Finding the right mean nearest-neighbour distance among crystals that contain copper

Here the search runs over 14 crystals that contain copper: the aim is a mean nearest-neighbour distance of 2.3424 Å, within 0.0400 Å, and each candidate is calculated on its own with PBEsol in GPAW.

The mean atomic mass of each candidate is already known, and is listed below.

| candidate | structure | mean atomic mass (u) |
|---|---|---|
| AlInCu | Fmmm | 68 |
| KCuI3 | P6_3/mmc | 97 |
| CdCu2SnSe4 | I-4 | 84 |
| NiCu2Ag | P4/mmm | 73 |
| CaTiCuH6 | F-43m | 18 |
| CoCuF8 | C2 | 27 |
| NaInCu2O4 | Amm2 | 41 |
| CuInS2 | P3m1 | 61 |
| Cu5Sn | P-6m2 | 73 |
| NiCuRu | Imm2 | 74 |
| InCuAu2 | P3m1 | 143 |
| Cu3Ag3SnSb | Pmm2 | 94 |
| Rb2CuBr2Cl2 | Cmce | 66 |
| InCuTe2 | R3m | 108 |

Among crystals that contain copper, a higher mean atomic mass has usually gone hand in hand with a larger mean nearest-neighbour distance. That pattern steers the search.

1. Beginning with Cu5Sn, we obtain a mean nearest-neighbour distance of 2.5499 Å.
2. Since the value is above the target, a crystal with a lower mean atomic mass comes next. CuInS2, whose mean atomic mass is 61 u, yields 2.3287 Å.

This is the crystal being sought, so the search ends here.